We look for a crystal among 10 crystals of three elements whose effective hole mass is 0.7 mₑ, to within 0.1 mₑ. Each candidate is calculated in turn with LDA, using Quantum ESPRESSO. The table below gives the minimum direct gap of the candidates, as obtained in earlier calculations.

| candidate | structure | minimum direct gap (eV) |
|---|---|---|
| RbLaS2 | R-3m | 2.55 |
| GeSnO3 | Amm2 | 2.78 |
| AlIn3O6 | R3 | 2.00 |
| NaBrF | I4/mmm | 0.88 |
| HfGe5N8 | R-3m | 1.13 |
| Ca2PBr | R-3m | 1.51 |
| Ba2SbCl | R-3m | 0.71 |
| CaZn2P2 | P-3m1 | 1.01 |
| Cd6SeS5 | P3m1 | 0.58 |
| CaHF | half-Heusler | 4.83 |

Earlier results for crystals of three elements show that those with a larger minimum direct gap mostly have a larger effective hole mass. This guides the choice of the next candidate.

1. A first calculation, for Ba2SbCl, yields 0.5 mₑ.
2. This is too low, so a crystal with a larger minimum direct gap is next: HfGe5N8, whose minimum direct gap is 1.13 eV. It gives 0.5 mₑ.
3. Since the value is too low, the next candidate is Ca2PBr, with a larger minimum direct gap of 1.51 eV. Its result is 0.6 mₑ.

This crystal is the one sought, and the search ends with three runs in total.